**Search of crystals that contain antimony for a crystal of given formation energy**

Which of 8 crystals that contain antimony has a formation energy of -1.91 eV/atom, within 0.02 eV/atom? I calculate the formation energy one candidate at a time with PBE+U in VASP.

The table shows the mean atomic mass, which is known for all candidates.

```
candidate           mean atomic mass (u)
EuSb2S4 (Pnma)                     74.82
Y2MnSbO7 (Imma)                    42.41
Cd4Fe6SbO12 (Fmm2)                 47.76
MnFeSbO6 (P4_2nm)                  36.50
Fe3Bi2SbO9 (C2/m)                  56.75
SrMn2Sb2O7 (R32)                   46.08
LiCr2SbO6 (Cmm2)                   32.87
NaMn2SbO6 (P4mm)                   35.06
```

Guide for the choice: in earlier results for crystals that contain antimony, crystals with a higher mean atomic mass have mostly had a higher formation energy. My first run is for Fe3Bi2SbO9. The formation energy is -1.67 eV/atom. Above the target, so the next candidate should have a lower mean atomic mass. Cd4Fe6SbO12, at 47.76 u, gives -1.39 eV/atom. The run for Cd4Fe6SbO12 goes against the tendency. Other factors besides the mean atomic mass matter. Since the value is above the target, a crystal with a lower mean atomic mass is chosen next. This is NaMn2SbO6 (35.06 u), which gives -1.72 eV/atom. That is too high, so I turn to a crystal with a lower mean atomic mass: LiCr2SbO6, at 32.87 u. It gives -1.90 eV/atom. The result is close enough to -1.91 eV/atom. I take this crystal as the answer.